Here the task is to find which pressure gives BaSnO3 (cubic perovskite) an elastic constant C11 of 444 GPa, within 8 GPa, and PET-OMAD-S calculations in UPET do the work. What we have to work with is a fixed set of settings, namely 0, 5, 10 and 20 GPa.

We start at 0 GPa, which gives 276 GPa. An extreme setting was tried first, and its value is too low. The search therefore moves to the remaining side, starting with 10 GPa, which yields 357 GPa. From the last two runs, a straight line suggests about 20.7 GPa. So 20 GPa is next, being the nearest we have, and it comes out at 440 GPa. That result is within the tolerance, and the search ends.